The task is to find the thickness of a film with (010) faces at which RuWO4 (Cmmm) has a density of states near the Fermi level of 1.13 states/eV per atom, within 0.03 states/eV per atom. The runs use PBEsol in Quantum ESPRESSO. Only the following settings are available: 3.4, 6.8, 10.3 and 13.7 Å.

Start at 13.7 Å. Result: 0.43 states/eV per atom. The first run used a setting at one end of the range. Its result was too low. Only settings on one side remain. The next run uses 6.8 Å and gives 0.55 states/eV per atom. The step was in the right direction. It was too small. At 3.4 Å the value is 1.12 states/eV per atom. This lies within the tolerance. The search ends.

The runs described so far are listed below in order.

| thickness (Å) | DOS within 0.2 eV of the Fermi level (states/eV per atom) |
|---|---|
| 13.7 | 0.43 |
| 6.8 | 0.55 |
| 3.4 | 1.12 |